Calculations with mBJ in VASP are used, one candidate at a time, to find which of 14 crystals of space group Cmcm has a band gap of 4.2 eV to within 0.2 eV. All calculations start from structures relaxed earlier with r2SCAN.

The following table gives the known mean atomic mass of every candidate.

\begin{tabular}{lr}
\hline
candidate & mean atomic mass (u) \\
\hline
BaSrZrO4 & 54.3 \\
Ga2O3 & 37.5 \\
Sc3AlGaN5 & 30.2 \\
CuAgS & 67.8 \\
Ag2Se & 98.2 \\
CuAgSe & 83.5 \\
InI & 120.9 \\
TaSbO5 & 54.7 \\
MnSO4 & 25.2 \\
Ag2Te & 114.4 \\
CaSO4 & 22.7 \\
Sn2Pb3O7 & 80.9 \\
ZnPtO3 & 61.7 \\
SrZrO3 & 45.4 \\
\hline
\end{tabular}

For crystals of space group Cmcm, earlier results indicate that a higher mean atomic mass usually comes with a smaller band gap. The search uses this as a guide. With CaSO4 as the first candidate, the result is 8.3 eV. Next comes CuAgSe, chosen for its higher mean atomic mass of 83.5 u because the last result was too high, and it yields 0.3 eV. From a straight line through the last two points, a mean atomic mass of about 53.9 u should meet the target. The nearest candidate left is BaSrZrO4, at 54.3 u, giving 4.1 eV. Since the result is close enough to the target of 4.2 eV, this is the crystal sought, found after three runs.